Among 14 crystals of four elements, which one has an elastic constant C11 of 235 GPa, within 10 GPa? Calculations with PET-OMat-S in UPET check one candidate at a time.

Earlier calculations give the volume per atom of each candidate. The table lists them.

```
candidate    structure  volume per atom (Å³)
Mg2AlCuS4        I-42m                20.809
La2VAlO6        P4/mmm                11.756
NiCu2Ag3Sn2        R3m                16.742
Sc2Cu3Ru3C2      P-4m2                13.088
LuMnCoSi2        I-4m2                14.783
Hf4NbCrN6        P-3m1                11.044
InCo6BiN2       P4/mmm                11.938
K2ZrWO6         P4/mmm                13.754
NiPdRuSi6         P3m1                14.906
KScFe2O4        P4/mmm                13.617
TaMn6PtN2       P4/mmm                11.406
HfTiNbN3          I4mm                10.916
TiCuPtW           P4mm                14.929
Ti2SnPbO6        Fm-3m                12.421
```

For crystals of four elements, those with a larger volume per atom mostly have a lower elastic constant C11. This guides the choice.

The calculation for La2VAlO6 comes first. It gives an elastic constant C11 of 306 GPa.

This is too high, so we need a larger volume per atom. KScFe2O4 has 13.617 Å³. Its result is 237 GPa.

So this is the crystal we wanted. It meets 235 GPa.